Finding the strain along [100] under uniaxial stress that gives TaNbCo6 (P4/mmm) the wanted transverse strain

Goal: the strain along [100] under uniaxial stress that brings the transverse strain of TaNbCo6 (P4/mmm) to -0.27 %, within 0.06 %. Each run is a calculation with PBEsol in VASP. The setup allows runs at -2, -1, +1 and +2 %, with no settings in between or beyond these.

Starting at -1 %, the calculation gives 0.33 %.

The value so far is too high. Since a crystal that is stretched in one direction usually shrinks across it, the next run moves to +2 %, which gives -0.61 %.

Linearly, the last two runs point to about +0.9 %. The run at +1 %, as close as the settings allow, gives -0.31 %.

With this result inside the tolerance, the search is complete after three runs.